### Finding the pressure at which Ru (hcp) reaches a set density

The task is to find the pressure at which Ru (hcp) has a density of 12.34 g/cm³, within 0.03 g/cm³. The runs use GFN1-xTB in tblite. Runs can be done only at 0, 2.5, 5, 7.5 and 10 GPa.

Starting at 2.5 GPa, the result is 12.07 g/cm³. Next step: 7.5 GPa, chosen because the value is too low and pressure raises the density. This run gives 12.32 g/cm³. Since this lies within the tolerance of the target value, no further runs are needed.